For NbTeF2 (P4/mmm), I searched for the biaxial strain in the (001) plane that brings the Fermi velocity to 4.57 ×10⁵ m/s ± 0.02 ×10⁵ m/s. All runs used PBEsol in SIESTA 5.4.2. Only the settings 0, +1.2, +2.4 and +3.6 % are open to me for calculations.

At +3.6 %, the first result was 4.28 ×10⁵ m/s. I started at the end of the available range and got a value that was too low. That leaves only the settings on one side, and I continued with +2.4 %, which gave 4.43 ×10⁵ m/s. From a straight line through the last two runs I expected the target near +1.3 %. The run at +1.2 %, the nearest setting, gave 4.57 ×10⁵ m/s. The result lies within the tolerance of the target, so no further runs are needed.